Calculations with optB88-vdW, run in VASP, are used to find the biaxial strain in the (001) plane that gives GaAs (zinc blende) a mean nearest-neighbour distance of 2.5051 Å within 0.0030 Å. The available settings are limited to -1.5, 0, +1.5 and +3 %, and no runs can be made at other values.

Starting at 0 %, the result is 2.4857 Å. As stretching a crystal usually moves its atoms apart, and the present result is too low, the setting +1.5 % lies on the appropriate side. Its run gives 2.5000 Å. The last step did not go far enough. Continuing to +3 % gives 2.5145 Å. Since +1.5 % and +3 % are neighbours among the available settings and bracket the target of 2.5051 Å without either meeting the tolerance, no suitable setting exists. The better of the pair is +1.5 %, which gives 2.5000 Å. A linear fit between the two results puts the crossing at about +2.0 %.